## Screening crystals of two elements by effective hole mass

We have been working through 11 crystals of two elements to find one with an effective hole mass of 0.24 mₑ, within 0.04 mₑ, by calculating the effective hole mass of each candidate in turn with GLLB-SC in GPAW 26.7.0. All calculations start from structures that had previously been relaxed with rev-vdW-DF2.

Earlier calculations have already given the band gap for every candidate, and these values are collected in the following table.

| candidate | structure | band gap (eV) |
|---|---|---|
| SnCl2 | Pnma | 4.928 |
| MoS2 | R3m | 1.397 |
| WTe2 | P6_3/mmc | 1.150 |
| PbI2 | R-3m | 3.720 |
| SnO | Cmc2_1 | 2.565 |
| MoTe2 | R3m | 1.212 |
| WTe2 | R3m | 1.419 |
| SiC | P6_3/mmc | 2.079 |
| MoO3 | Pnma | 3.338 |
| BN | Fmm2 | 6.019 |
| SnSe | Pnma | 1.131 |

For crystals of two elements, previous results indicate that the effective hole mass tends to be larger where the band gap is larger, and the choice of the next candidate followed this trend. The first candidate was MoTe2, whose effective hole mass came out as 1.52 mₑ. The result was too high. We therefore chose a candidate with a smaller band gap, SnSe with 1.131 eV, and obtained 0.27 mₑ. With this result the sought crystal had been found, and no further candidates were examined.